The target here is a Grüneisen parameter of 0.704 for InAs (zinc blende), accepted within 0.007. Runs at different values of the share of In replaced by Ga are calculated with PBEsol in VASP 6.6.1 until one meets it. No run can be made at settings other than 0, 25, 50, 75 and 100 %.

A first run is made at 75 %. It gives 0.735.

That is higher than needed. To find out which way to go, a second run is made at 100 %, with the result 0.752.

The last two results define a straight line that reaches the target at about 29 %. Since the closest setting available is 25 %, the next run uses it and gives 0.666.

A linear estimate from the last two results places the target near 58 %. The next run is therefore at 50 %, the closest setting available, and it gives 0.709.

This value matches 0.704 within the tolerance, which ends the search.